### Selection of a crystal from films that contain lithium for a set electron affinity

Among 9 films that contain lithium, a crystal with an electron affinity of 1.05 eV, to within 0.10 eV, was sought. Candidates were calculated one after another with PBE, using CP2K. Before these calculations, the structures were relaxed with PBEsol. Earlier calculations had already provided the band gap for each candidate, as shown below.

```
candidate	crystal structure	film	band gap (eV)
LiF(110)	rock salt	4.3 Å	5.8
LiNbO3(0001)	R-3	4.7 Å	4.1
Li2NbBiO6(11-20)	R-3	5.2 Å	1.4
Li2HCl(11-20)	R-3m	11.6 Å	3.8
LiGaO2(11-20)	R-3m	7.3 Å	2.5
RbNaLi2O2(100)	Pmn2_1	3.4 Å	1.6
LiScTe4(001)	P2_1/c	7.0 Å	0.6
Li4BrCl3(010)	C2/m	5.5 Å	4.3
LiAsSe2(110)	C2/m	16.2 Å	0.3
```

Among films that contain lithium, a larger band gap had been found mostly to go with a smaller electron affinity in earlier results. The search made use of this trend.

The first candidate was LiAsSe2(110), whose electron affinity came out as 4.72 eV. As the value exceeded the target, the next candidate was Li4BrCl3(010), whose band gap was larger at 4.3 eV. The result was 1.94 eV. A linear estimate based on the last two results gave a band gap of about 5.6 eV. The candidate LiF(110), with 5.8 eV, was closest and resulted in 1.11 eV. This crystal matched the target of 1.05 eV, and the search ended after three runs.